**Searching crystals that contain lithium for a wanted maximum zone-centre phonon frequency without LO shift**

Among 14 crystals that contain lithium, we look for a maximum zone-centre phonon frequency without LO shift of 331.9 cm⁻¹. Anything within 5.0 cm⁻¹ will do. The maximum zone-centre phonon frequency without LO shift comes from LDA calculations in GPAW, done for one candidate after another. Before we start, here is the mean nearest-neighbour distance of each candidate, taken from earlier calculations.

```
candidate	structure	mean nearest-neighbour distance (Å)
Li2ZnSnS4	I-42m	2.3289
Li3Au	Fm-3m	2.6555
LiAl2Rh	Heusler	2.5732
Li2AlAg	F-43m	2.6617
Li2AgSn	F-43m	2.7680
BaLiBi	P6_3/mmc	3.0973
Li2H	CdI2 type	1.9778
NaLiSe	P4/nmm	2.6458
Li2AuSn	F-43m	2.7572
LiGa2Pd	Heusler	2.6074
LiMg	CsCl type	2.9092
RbLi4La	P6/mmm	3.2226
LiInSe2	P3m1	2.4814
LiIn2Pd	Heusler	2.7853
```

Among crystals that contain lithium, a larger mean nearest-neighbour distance mostly goes with a lower maximum zone-centre phonon frequency without LO shift. This guides our choice.

We begin with Li2ZnSnS4. Its calculated maximum zone-centre phonon frequency without LO shift is 410.2 cm⁻¹. Too high, so the next pick has a larger mean nearest-neighbour distance. That is LiAl2Rh, at 2.5732 Å, and it comes out at 456.2 cm⁻¹. Against expectation, LiAl2Rh moved us away from the target. The mean nearest-neighbour distance does not settle everything. We continue the search. Since the value exceeds the target, the next candidate should have a larger mean nearest-neighbour distance. This is LiMg, at 2.9092 Å, which yields 331.5 cm⁻¹. This crystal meets the target, 331.9 cm⁻¹, and we stop after three runs.